We look for the share of Si replaced by Ge that gives Li2Si2O5 (Ccc2) a lattice parameter c of 4.851 Å, to within 0.008 Å, using LDA in VASP 6.6.1. We can run the calculations only at 0, 25, 50, 75 and 100 %.

The run at 50 % gives 4.815 Å. Too low so far, and the direction is unclear from a single run. We add a run at 75 %: 4.853 Å. The value is close enough to 4.851 Å, so the search closes after two runs. We interpolate between runs and find that exactly 4.851 Å corresponds to about 73.7 %.